The question here is at which strain along [110] under uniaxial stress the band gap of Ca2ZnN2 (I4/mmm) comes to 0.666 eV, to within 0.005 eV. Calculations with PBEsol in FLEUR are used to find it. We take the crystal structures as relaxed earlier with PBE. The settings open to us are limited to -2.4, -1.2, 0, +1.2 and +2.4 %, so only these can be considered.

Our starting point is 0 %. There the result is 0.725 eV. This is too high, and a single run does not tell us which way to go, so we make a second run at +1.2 %. It gives 0.748 eV. A straight line through the last two runs reaches the target at about -3.1 %. The nearest setting available is -2.4 %, which gives 0.665 eV. With this, the target of 0.666 eV is met within the tolerance, and we stop.